Target: a density of states near the Fermi level of 0.563 states/eV per atom, within 0.010 states/eV per atom, among 10 crystals that contain cadmium. Candidates were calculated one by one with PBE+D3(BJ) in the unnamed plane-wave code. The table lists the known mean atomic mass of every candidate.

| candidate | structure | mean atomic mass (u) |
|---|---|---|
| Ga2CdAs2 | Cmmm | 80.3 |
| Cd2SbCl | R3m | 95.5 |
| Cd2Ge2P3Cl3 | C2/m | 56.9 |
| Ga2CdBi2 | Cmmm | 134.0 |
| CdSnSbI | Pmmn | 119.9 |
| CdBi2 | I4/mmm | 176.8 |
| CdPtSb3 | I4mm | 134.6 |
| Ga2CdSb2 | Cmmm | 99.1 |
| Ga2CdPb2 | Cmmm | 133.3 |
| Cd2BiCl | R3m | 117.3 |

Earlier results for crystals that contain cadmium suggest that the density of states near the Fermi level is mostly higher where the mean atomic mass is higher, and the search uses this as a guide.

The first candidate is CdSnSbI, with a density of states near the Fermi level of 0.362 states/eV per atom.

Since the value falls short, we chose CdBi2, with a higher mean atomic mass of 176.8 u, and obtained 0.568 states/eV per atom.

CdBi2 meets the target with 0.568 states/eV per atom, after two runs.